At which share of Ta replaced by V does the lattice parameter a of Ta2O5 (Pmmn) reach 3.7903 Å, within 0.0050 Å? This is answered here by calculations with HSE06 in the unnamed code. For reference, the available settings are 0, 6.25, 12.5 and 25 %, and no others.

The search starts at 0 %, with a result of 3.8344 Å. A value above the target at the outermost setting leaves settings on one side only. The next, 6.25 %, yields 3.8203 Å. A linear estimate from the last two runs puts the target near 19.5 %. The closest setting that can be used is 25 %, and it gives 3.7811 Å. Since the runs at 6.25 % and 25 % bracket the target, we try 12.5 %, which lies between them. The result is 3.8066 Å. Between 12.5 % and 25 %, two adjacent settings, the result passes the target of 3.7903 Å without landing within the tolerance. The nearer one is 25 %, which gives 3.7811 Å. A linear estimate places the target at about 20.5 %.

The table below lists every run described above, in the order in which they were made.

| share replaced (%) | a (Å) |
|---|---|
| 0 | 3.8344 |
| 6.25 | 3.8203 |
| 25 | 3.7811 |
| 12.5 | 3.8066 |